The aim is to find the share of Te replaced by Se at which the lattice parameter a of PdTe2 (Pa-3) reaches 6.22 Å, within 0.02 Å. Calculations with PBEsol in VASP are used to answer this. Runs can be performed at 0, 37.5, 50, 87.5 and 100 %, and at no settings in between.

Starting from 37.5 %, the first result is 6.41 Å. This is too high, and a single run does not show which direction to go, so a second run is made at 0 %. It gives 6.57 Å.

A straight line through the last two runs reaches the target at about 82 %. The nearest available setting is 87.5 %, which gives 6.21 Å. That value is close enough to the target of 6.22 Å, and no further runs are needed.